Adjusting the biaxial strain in the (001) plane to set the density of PdTe (rock salt)

For PdTe (rock salt), we searched for the biaxial strain in the (001) plane yielding a density of 8.851 g/cm³ within 0.010 g/cm³, with each run calculated at the r2SCAN level in VASP 6.6.1. Runs can be carried out only at 0, +0.5, +1 and +1.5 %, with no intermediate settings.

Starting at 0 %, we obtain 8.993 g/cm³. With the current value too high, the choice of the next setting follows from the fact that stretching a crystal usually lowers its density. Accordingly, +0.5 % is calculated next and yields 8.924 g/cm³. A straight line through the last two runs reaches the target at about +1.03 %. The nearest available setting is +1 %, which gives 8.857 g/cm³. This agrees with the target of 8.851 g/cm³ within the tolerance, and the search therefore ends here.

The following table gathers the complete set of runs from the preceding discussion, ordered as they were made.

```
strain (%),density (g/cm³)
0,8.993
0.5,8.924
1,8.857
```